Sought is a crystal among 10 crystals with the rock-salt structure whose Young's modulus is 341.7 GPa (within 9.0 GPa). Candidates are calculated one after the other with PBE, using Quantum ESPRESSO. For reference, volume per atom is listed below for all candidates, taken from calculations made earlier.

| candidate | volume per atom (Å³) |
|---|---|
| LaSe | 28.5 |
| SnAs | 24.4 |
| MgS | 17.9 |
| SrS | 27.7 |
| YN | 14.8 |
| BaS | 33.4 |
| SrSe | 31.1 |
| GaN | 9.7 |
| ScS | 17.8 |
| CaS | 23.3 |

Previous calculations on crystals with the rock-salt structure mostly show a lower Young's modulus for those with a larger volume per atom. The search was guided accordingly.

SnAs is calculated first, and its Young's modulus comes out as 87.6 GPa.

The result is below the target. GaN, whose volume per atom is smaller (9.7 Å³), is calculated next, and 345.6 GPa is obtained.

The target of 341.7 GPa is met within the tolerance, so this crystal is the one that was looked for.